## Screening of crystals of space group R3 for a chosen minimum optical phonon frequency

The aim is to identify, among 10 crystals of space group R3, one with a minimum optical phonon frequency of 145.84 cm⁻¹ (within 2.00 cm⁻¹), calculating candidates one after another with PET-OMat-S in UPET.

From earlier calculations, the bulk modulus is already known for every candidate. These values are collected below.

```
candidate	bulk modulus (GPa)
Sc2TiBiO6	130.61
Ru4SiGe3	172.35
CrRu3Si4	192.32
TiCuSn2O6	89.61
Co4SiGe3	163.06
Ru4Ge3Pb	151.08
Al4CuPt3	166.44
CrCuGe2O6	156.13
TiIn3O6	134.13
Pd4Se3S5	85.50
```

Among crystals of space group R3, a higher bulk modulus has mostly gone with a higher minimum optical phonon frequency in earlier results, and the choice of candidates follows this trend.

Calculation starts with Pd4Se3S5, which gives 68.36 cm⁻¹.

Since the value falls short, a candidate with a higher bulk modulus comes next. That is Ru4SiGe3 (172.35 GPa), which gives 114.22 cm⁻¹.

Since the value is below the target, the next choice is CrRu3Si4, whose bulk modulus is higher at 192.32 GPa. The result is 146.07 cm⁻¹.

The search thus ends with this crystal, which meets the target within the tolerance.